Candidates among crystals that contain iridium for a specified maximum atomic spin moment

I search 13 crystals that contain iridium for a maximum atomic spin moment of 0.8 μB ± 0.1 μB, calculating one candidate after another with r2SCAN in VASP. For each candidate, the mean nearest-neighbour distance is already known from earlier calculations:

<table>
<tr><th>candidate</th><th>mean nearest-neighbour distance (Å)</th></tr>
<tr><td>Dy2NiIr (Heusler)</td><td>2.93</td></tr>
<tr><td>Fe4Ni4Ir (I4/mmm)</td><td>2.49</td></tr>
<tr><td>Na2IrO3 (C2/m)</td><td>2.12</td></tr>
<tr><td>NbIr2MoSi2 (Pmn2_1)</td><td>2.46</td></tr>
<tr><td>HfCoIrSi2 (Cmme)</td><td>2.38</td></tr>
<tr><td>FeNi2Ir3Si3 (P3m1)</td><td>2.33</td></tr>
<tr><td>CrIr3 (Cu3Au type)</td><td>2.70</td></tr>
<tr><td>CoIr (R-3m)</td><td>2.60</td></tr>
<tr><td>CoNiCuIr (P3m1)</td><td>2.49</td></tr>
<tr><td>Ca4RhIrO8 (C2/m)</td><td>2.08</td></tr>
<tr><td>Ga4CoIr3 (Im-3m)</td><td>2.60</td></tr>
<tr><td>VIrO4 (Cmmm)</td><td>1.93</td></tr>
<tr><td>Ir3WO8 (Immm)</td><td>1.96</td></tr>
</table>

I rely on a trend from earlier results for crystals that contain iridium: those whose mean nearest-neighbour distance is larger mostly have a maximum atomic spin moment that is larger.

First, CoNiCuIr: 2.0 μB.

Above the target, so the next candidate should have a smaller mean nearest-neighbour distance. Na2IrO3, at 2.12 Å, gives 0.6 μB.

The result is below the target. Next is HfCoIrSi2, whose mean nearest-neighbour distance is larger at 2.38 Å. It gives 0.5 μB.

Against the rule of thumb, HfCoIrSi2 moved the value away from the target. The mean nearest-neighbour distance does not decide everything. Since the value falls short, I move to a larger mean nearest-neighbour distance and choose NbIr2MoSi2 (2.46 Å). The result is 0.8 μB.

The result is close enough to 0.8 μB. I take this crystal as the answer.